For 13 crystals with the Heusler structure, the aim was to find one with a mean nearest-neighbour distance of 2.7200 Å, within 0.0200 Å. The mean nearest-neighbour distance was obtained one candidate at a time, with PET-OMat-S in UPET. The candidates are listed below together with their mean atomic mass, known from before.

```
candidate	mean atomic mass (u)
Li2CdPb	83
ScInAg2	94
MnCu2Sb	76
Hf2NiRu	129
Lu2NiIr	150
ScGaPt2	126
Ta2GaMo	132
ZnCo2Ge	64
AuPd2Ge	121
Mn2FeSn	71
Al2CoAg	55
Mn2CrSi	47
Ti2MnOs	85
```

For crystals with the Heusler structure, a higher mean atomic mass has been found in earlier results to go mostly with a larger mean nearest-neighbour distance. The choice was guided by this.

A value of 2.9430 Å was obtained for ScInAg2, the first candidate.

Too high a result was obtained, and the next candidate, Mn2CrSi, was picked for its lower mean atomic mass of 47 u. Its result is 2.4307 Å.

From a straight line through the last two results, a mean atomic mass of about 74 u would be needed. MnCu2Sb, with 76 u, is the closest of those left and gave 2.7300 Å.

The target of 2.7200 Å is met within the tolerance, so this crystal is the one that was sought.